At which share of Sc replaced by Y does the volume per atom of Sc3Ga2InN6 (Cm) come to 11.42 Å³, within 0.09 Å³? We answer this with PBEsol calculations in the unnamed code. Runs are available at 0, 33.3, 66.7 and 100 % and at no other setting.

A first calculation at 0 % gives 10.82 Å³. The opening run at the edge of the range returns a value below the target. That leaves settings on one side only, and 66.7 % comes next, with a result of 12.07 Å³. A straight line through the two latest points meets the target near 32 %. At 33.3 %, the closest available setting, we obtain 11.43 Å³. This is within the tolerance, so the search ends.

The next table gives each run from the description above in its original order.

\begin{tabular}{lr}
\hline
share replaced (\%) & volume per atom (Å³) \\
\hline
0 & 10.82 \\
66.7 & 12.07 \\
33.3 & 11.43 \\
\hline
\end{tabular}